## Locating the pressure at which Ca4BiAs (I4mm) reached the desired volume per atom

The question was at which pressure the volume per atom of Ca4BiAs (I4mm) would reach 28.404 Å³, within 0.070 Å³. Calculations with PBEsol in VASP were used to answer it. No settings other than 0, 0.5, 1, 1.5 and 2 GPa could be used for the runs.

The first run, at 1.5 GPa, gave 28.268 Å³. The current result was too low. As pressure lowers the volume per atom, the setting was moved to 0.5 GPa, where the value came out at 28.976 Å³. With the target between the values at 0.5 GPa and 1.5 GPa, the search continued at 1 GPa, in between, where it gave 28.613 Å³. The results for 1 GPa and 1.5 GPa, two neighbouring settings, bracketed the target of 28.404 Å³ without either lying within the tolerance, so no setting was found. The closest result, 28.268 Å³, came from 1.5 GPa. A linear estimate put the crossing at about 1.30 GPa.